Which of 12 crystals that contain indium has a longitudinal speed of sound of 6.113 km/s, within 0.100 km/s? We calculate the longitudinal speed of sound one candidate at a time with SevenNet-0 in SevenNet 0.13.0.

Earlier calculations give the mean nearest-neighbour distance of each candidate, as the following table lists.

```
candidate	structure	mean nearest-neighbour distance (Å)
ScGa2InO6	P-3m1	2.003
AlIn2SbAs2	P3m1	2.605
Sc2AlInO6	P-6m2	2.016
In3AsPN	Imm2	2.413
In4CdSb4S	R3m	2.774
AlIn2Cu3O6	C2/m	1.918
In4As3P	P3m1	2.632
In2BiAs	P-4m2	2.779
In2FeO4	spinel	2.117
Y3InPN3	P4/mmm	2.497
ScZn3InO6	R3m	2.019
GaIn6P7	R3m	2.534
```

Among crystals that contain indium, a larger mean nearest-neighbour distance mostly goes with a lower longitudinal speed of sound, according to earlier results. This guides our choice of candidates.

The search begins with AlIn2SbAs2 and obtains 3.703 km/s. Too low, so we turn to a smaller mean nearest-neighbour distance and pick In2FeO4 (2.117 Å). The result is 5.404 km/s. The value lies below the target, so the next candidate has a smaller mean nearest-neighbour distance: ScGa2InO6 at 2.003 Å, giving 6.825 km/s. A straight line through the last two results places the target at a mean nearest-neighbour distance of about 2.060 Å. Among the remaining candidates, ScZn3InO6 comes nearest, with 2.019 Å, and gives 6.103 km/s. With this the target 6.113 km/s is reached, and this crystal is our answer. The search uses four runs.